We want to know the pressure for which the volume per atom of YSb (rock salt) comes to 26.98 Å³ within 0.10 Å³. Calculations with PET-OMAD-S, carried out in UPET 0.3.1, will tell us. You are limited to the settings 0, 2, 4 and 6 GPa, and no runs can be made at values in between.

At 0 GPa, where we start, the calculation gives 28.58 Å³. Our current result is too high, and we know that pressure lowers the volume per atom. This tells us which side of the range to search, and the next run, with 4 GPa, gives 26.97 Å³. This result is within the tolerance, which completes the search. An interpolation between the runs places the exact value of 26.98 Å³ at about 3.98 GPa.